Share of Sb replaced by As as a means of setting the volume per atom of GaAlSb2 (P-4m2)

This entry records the search for the share of Sb replaced by As at which the volume per atom of GaAlSb2 (P-4m2) reaches 22.68 Å³, within 0.30 Å³. Each run is a PBEsol calculation performed in VASP 6.6.1. Calculations are available only at the following settings: 0, 25, 50, 75 and 100 %.

Starting at 0 %, the value obtained is 28.95 Å³.

At the extreme setting used first, the value was too high. This leaves only the settings on one side to be tried. The run at 25 % gives 27.30 Å³.

Linear estimation from the two latest results suggests a setting of about 95 %. The nearest one available, 100 %, returns 22.81 Å³.

The deviation from the target is within the tolerance, and the search stops here.